Among 12 crystals that contain aluminium, the search looks for an effective electron mass of 0.47 mₑ, allowing 0.02 mₑ. Each candidate is calculated separately with optB88-vdW in CP2K.

Earlier calculations give the minimum direct gap of each candidate:

```
candidate   structure  minimum direct gap (eV)
Cs2NaAlCl6      Fm-3m                     3.95
Al3AsP2          P3m1                     2.42
AlGa2As2P       I-4m2                     0.93
Al8AsP7            R3                     0.95
Al4TeSeS2        P3m1                     1.24
AlB7P8           Pmm2                     0.66
Al2SeS         P6_3mc                     2.25
Al2CdS4        spinel                     2.46
AlPS4             I-4                     2.41
AlSb         wurtzite                     1.06
Al2O3            R-3c                     6.07
AlInAsP          P3m1                     0.49
```

Earlier results for crystals that contain aluminium show that those with a larger minimum direct gap mostly have a larger effective electron mass. This guides the choice of candidates.

The search starts with AlB7P8, which gives 0.34 mₑ. Below target, so the next candidate is Al4TeSeS2, with a larger minimum direct gap of 1.24 eV. It gives 0.48 mₑ. This crystal is the one sought, and the search stops after two runs.